### Finding a wanted minimum direct gap among crystals that contain carbon

I used PBEsol in VASP 6.6.1 to find which of 14 crystals that contain carbon reaches a minimum direct gap of 3.477 eV. The tolerance was 0.200 eV, and each run covered one candidate.

I looked up the mean nearest-neighbour distance for each candidate in earlier calculations. The table below lists them.

```
candidate  structure  mean nearest-neighbour distance (Å)
MgC2            C2/c                                1.598
Al2CO           R-3m                                1.954
BaC2          I4/mmm                                1.827
CaAsCN           R3m                                1.694
ZrSi2C3        I-4m2                                1.954
Zr2Si3C5         R3m                                1.966
Ca6P2TeC      P4/mmm                                2.836
Sn2CO6          C222                                1.630
SiCO4         P6_3mc                                1.405
HgSe2C2           Pc                                1.721
LiSe2C        P2_1/c                                1.933
Tl2CO3          C2/m                                1.774
K4TiCO6           C2                                1.891
Hf2CO6          C222                                1.624
```

The choice was guided by earlier results for crystals that contain carbon. In those, a larger mean nearest-neighbour distance mostly came with a smaller minimum direct gap.

The first candidate is Al2CO. Its minimum direct gap comes out as 0.605 eV. That is too low. So the next candidate has a smaller mean nearest-neighbour distance: SiCO4, at 1.405 Å. It gives 5.847 eV. From the last two runs, a linear estimate gives a mean nearest-neighbour distance of roughly 1.653 Å. Sn2CO6 has 1.630 Å, the nearest of those left. The result is 1.727 eV. A straight line through the last two points suggests a mean nearest-neighbour distance of about 1.534 Å. So I took MgC2, at 1.598 Å, the closest remaining match. That gives 3.398 eV. So this is the crystal that meets 3.477 eV.